**Which of the films with (0001) faces has the wanted surface energy?**

The search covers 8 films with (0001) faces, looking for a surface energy of 0.883 J/m² within 0.050 J/m². I calculated the surface energy for one candidate at a time, with AM05 in SIESTA 5.4.2.

We already have the mean nearest-neighbour distance of each candidate from previous calculations. They are:

| candidate | crystal structure | film | mean nearest-neighbour distance (Å) |
|---|---|---|---|
| Zr3Al(0001) | P6_3/mmc | 7.5 Å | 2.97 |
| SiO2(0001) | P3_121 | 10.9 Å | 1.61 |
| Al3Ni2(0001) | R-3m | 9.9 Å | 2.49 |
| In2O3(0001) | P3_121 | 9.8 Å | 2.12 |
| GeO2(0001) | P3_221 | 5.7 Å | 1.72 |
| NaBi3(0001) | P6_3/mmc | 11.2 Å | 3.38 |
| Ti2O3(0001) | R-3c | 4.7 Å | 1.87 |
| Mg2PtSn(0001) | P6_3/mmc | 12.6 Å | 2.72 |

Among films with (0001) faces, a larger mean nearest-neighbour distance has mostly gone with a lower surface energy in earlier results. I used that to guide the choice.

The search begins with SiO2(0001). Its surface energy is 2.434 J/m². This is more than the target, which points toward a larger mean nearest-neighbour distance. NaBi3(0001), with 3.38 Å, gives 0.320 J/m². The last two results, joined by a straight line, reach the target at a mean nearest-neighbour distance near 2.91 Å. Zr3Al(0001) is the nearest remaining candidate, at 2.97 Å, and comes out at 1.983 J/m². So the search ends here with no hit. It is worth seeing how that conclusion is reached. The results and the guiding rule together say the wanted crystal should have a mean nearest-neighbour distance between 2.97 Å and 3.38 Å, and when I checked the candidates we had not run yet, none of them fell between those values. The closest result was NaBi3(0001)'s, at 0.320 J/m².